HfTiN2 (P4/mmm): vary biaxial strain in the (001) plane until the minimum optical phonon frequency is 212.80 cm⁻¹ (tolerance 1.00 cm⁻¹). Calculated with PBEsol using VASP 6.6.1. Runs are available only at -1.5, 0, +1.5 and +3 %.

Run 1, at 0 %: 207.76 cm⁻¹. Value too low. Probe at +3 % to find the direction: 189.69 cm⁻¹. Estimate by straight line: -0.8 %. Next run at -1.5 %: 212.61 cm⁻¹. -1.5 % gives 212.61 cm⁻¹, which meets the target of 212.80 cm⁻¹. Three runs in total.

Summary of all runs above, oldest first:

| strain (%) | min. optical phonon at Γ (cm⁻¹) |
|---|---|
| 0 | 207.76 |
| 3 | 189.69 |
| -1.5 | 212.61 |